## Finding the strain along [0001] under uniaxial stress that gives MnSnSe3 (R3) a chosen transverse strain

For MnSnSe3 (R3), we look for the strain along [0001] under uniaxial stress that gives a transverse strain of 0.37 % within 0.04 %. The transverse strain is calculated with PBE, using VASP 6.6.1. Only the following settings can be used in a run: -2, -1, +1 and +2 %.

The first setting tried is +1 %, which gives -0.18 %. The next run uses -1 % and gives 0.19 %. This choice follows from two facts: the value so far is too low, and a crystal that is stretched in one direction usually shrinks across it. The linear estimate from the last two runs is about -2.0 %. At -2 %, the nearest available setting, the result is 0.39 %. This is within the tolerance, so the search ends.